**Selecting from films with (110) faces by electron affinity**

This search goes through 15 films with (110) faces to find an electron affinity of 1.24 eV, within 0.10 eV. One candidate is calculated at a time, using r2SCAN in GPAW. The mean nearest-neighbour distance of each candidate is known from earlier calculations:

| candidate | crystal structure | film | mean nearest-neighbour distance (Å) |
|---|---|---|---|
| LiGaSe2(110) | I-42d | 8.3 Å | 2.394 |
| BAs(110) | zinc blende | 8.4 Å | 2.035 |
| LiI(110) | rock salt | 8.5 Å | 2.781 |
| NaI(110) | rock salt | 11.3 Å | 3.154 |
| Ti2Rh2AsP(110) | – | 8 Å, P at the surface | 2.437 |
| NaBr(110) | rock salt | 4.2 Å | 2.802 |
| BeSiAs2(110) | I-42d | 11.3 Å | 2.265 |
| Li2Se(110) | antifluorite | 12.8 Å | 2.555 |
| GaCuS2(110) | I-42d | 11.3 Å | 2.262 |
| AlAs(110) | zinc blende | 10.0 Å | 2.439 |
| GeSnSe2(110) | Cmc2_1 | 4.2 Å | 2.603 |
| CdGeP2(110) | I-42d | 6.1 Å | 2.344 |
| TlCuSe2(110) | I-42d | 4.1 Å | 2.404 |
| CaSe(110) | rock salt | 12.5 Å | 2.893 |
| RbBr(110) | rock salt | 9.9 Å | 3.374 |

The search relies on a trend seen in earlier results for films with (110) faces. Those with a larger mean nearest-neighbour distance mostly have a smaller electron affinity. The first candidate is LiGaSe2(110). Its electron affinity comes out as 3.47 eV. That is too high, so the next candidate has a larger mean nearest-neighbour distance: CaSe(110), with 2.893 Å. It gives 2.29 eV. A straight line through the last two results reaches the target at a mean nearest-neighbour distance near 3.337 Å. Next is RbBr(110), closest at 3.374 Å, which gives 1.24 eV. This is the crystal the search was aiming for.